Selecting from crystals with the half-Heusler structure by minimum optical phonon frequency

The task was to identify, among 13 crystals with the half-Heusler structure, a crystal with a minimum optical phonon frequency of 226.6 cm⁻¹ ± 5.0 cm⁻¹. I calculated candidates one by one using LDA in CP2K 2026.2. I start from the mean nearest-neighbour distance of the candidates, which earlier calculations have already determined. The values are listed below.

| candidate | mean nearest-neighbour distance (Å) |
|---|---|
| MnNiSb | 2.50 |
| ZrCoAs | 2.48 |
| CsKTe | 3.64 |
| TiCoBi | 2.56 |
| TiNiSi | 2.36 |
| MnCoS | 2.29 |
| InNiSb | 2.66 |
| ZrNiSn | 2.60 |
| ZrCoP | 2.42 |
| FeNiSb | 2.48 |
| MnCoTe | 2.49 |
| MnCoSe | 2.38 |
| TiCoAs | 2.38 |

To choose among the candidates, I rely on earlier results for crystals with the half-Heusler structure, which show that those with a larger mean nearest-neighbour distance mostly have a lower minimum optical phonon frequency.

1. I began with ZrNiSn, whose minimum optical phonon frequency I calculated as 204.2 cm⁻¹.
2. The result is below the target. Next came FeNiSb, with a smaller mean nearest-neighbour distance of 2.48 Å, which gave 174.1 cm⁻¹.
3. Against the rule of thumb, FeNiSb moved away from the target. Since the mean nearest-neighbour distance does not decide everything, I carried on. To bring the value up, I picked MnCoS, with a smaller mean nearest-neighbour distance (2.29 Å), and got 228.6 cm⁻¹.

With this result inside the tolerance, I have found the crystal, after three runs.